The goal is a crystal with a Fermi velocity of 13.176 ×10⁵ m/s, within 0.300 ×10⁵ m/s. The candidates are 10 crystals that contain antimony. We compute them one after another with WC in GPAW. Structural relaxation preceded these calculations and used r2SCAN. For guidance, the known mean atomic mass of each candidate appears below.

```
candidate,mean atomic mass (u)
In2SbN (P-4m2),91.4
CuSbTe2 (R-3m),110.1
AlGaSbN (Pmm2),58.1
SiSb (P6/mmm),74.9
SnSb (P6/mmm),120.2
MnRhSb (half-Heusler),93.2
GaSb (P6/mmm),95.7
PbSb (P6/mmm),164.5
Al2SbAs (P4/mmm),62.7
Al2SbP (P4/mmm),51.7
```

The choice of candidates follows a trend in earlier results for crystals that contain antimony. There, a higher mean atomic mass mostly comes with a higher Fermi velocity. We start with Al2SbAs, which gives 6.396 ×10⁵ m/s. The result is too low. We therefore pick a crystal with a higher mean atomic mass: SnSb, at 120.2 u. It gives 13.353 ×10⁵ m/s. It matches 13.176 ×10⁵ m/s within the tolerance. The search ends after two runs.